Which of 11 crystals that contain hafnium has a volume per atom of 19.37 Å³, to within 0.70 Å³? To answer this, the volume per atom is calculated with PBE in VASP 6.6.1 for one candidate at a time.

The mean atomic mass of each candidate, already known, is listed in the following table.

```json
[
  {"candidate": "SrHfO", "structure": "Pmmm", "mean atomic mass (u)": 94.0},
  {"candidate": "Hf2AuSb3", "structure": "P-4m2", "mean atomic mass (u)": 153.2},
  {"candidate": "Zr2HfS6", "structure": "R-3", "mean atomic mass (u)": 61.5},
  {"candidate": "HfH6", "structure": "Pm-3m", "mean atomic mass (u)": 26.4},
  {"candidate": "Na2Hf2Cd", "structure": "I4/mmm", "mean atomic mass (u)": 103.1},
  {"candidate": "HfC5", "structure": "R-3m", "mean atomic mass (u)": 39.8},
  {"candidate": "HfSi2O6", "structure": "P-3m1", "mean atomic mass (u)": 36.7},
  {"candidate": "Hf2F3", "structure": "P-3m1", "mean atomic mass (u)": 82.8},
  {"candidate": "HfNbF3", "structure": "Amm2", "mean atomic mass (u)": 65.7},
  {"candidate": "HfTi2S4", "structure": "P-3m1", "mean atomic mass (u)": 57.5},
  {"candidate": "HfO2", "structure": "Cm", "mean atomic mass (u)": 70.2}
]
```

The choice is guided by a trend in earlier results for crystals that contain hafnium: those with a higher mean atomic mass mostly show a larger volume per atom. Zr2HfS6 is calculated first and gives 25.65 Å³. The result lies above the target. A candidate with a lower mean atomic mass is therefore selected, namely HfSi2O6, at 36.7 u, and its calculation yields 9.07 Å³. A straight line through the last two results places the target at a mean atomic mass of about 52.1 u. Of the remaining candidates, HfTi2S4 comes closest, with 57.5 u, and gives 19.14 Å³. This identifies the crystal sought, and the search concludes after three runs.